Which of 8 films that contain lithium has a surface energy of 2.430 J/m², within 0.050 J/m²? To answer this, the surface energy is calculated with PET-OMat-S+D3(BJ) in UPET 0.3.1 for one candidate after another.

For each candidate, the mean nearest-neighbour distance has been calculated before. These values are collected in the table below.

| candidate | crystal structure | film | mean nearest-neighbour distance (Å) |
|---|---|---|---|
| Li3Al2GaO6(010) | C2/m | 12.8 Å | 1.91 |
| Li2TiO3(010) | C2/c | 4.3 Å | 1.91 |
| LiAuTe4(010) | P2/c | 13.1 Å | 2.69 |
| LiMgP(10-10) | P-62m | 5.7 Å | 2.45 |
| LiTaO3(010) | Cmcm | 15.1 Å | 1.90 |
| LiNbO3(11-20) | R3c | 7.7 Å | 1.90 |
| LiPN2(110) | I-42d | 6.4 Å | 1.69 |
| LiScS2(11-20) | R-3m | 5.5 Å | 2.45 |

Earlier results for films that contain lithium show that those with a larger mean nearest-neighbour distance mostly have a lower surface energy. This guides the choice of candidates.

We start with LiAuTe4(010), which gives 0.487 J/m². That is too low. A candidate with a smaller mean nearest-neighbour distance is needed, so LiTaO3(010) (1.90 Å) comes next and gives 2.929 J/m². The result is above the target. We therefore move to a crystal with a larger mean nearest-neighbour distance, namely Li3Al2GaO6(010) (1.91 Å), which gives 2.405 J/m². This crystal meets the requirement, and the search ends here.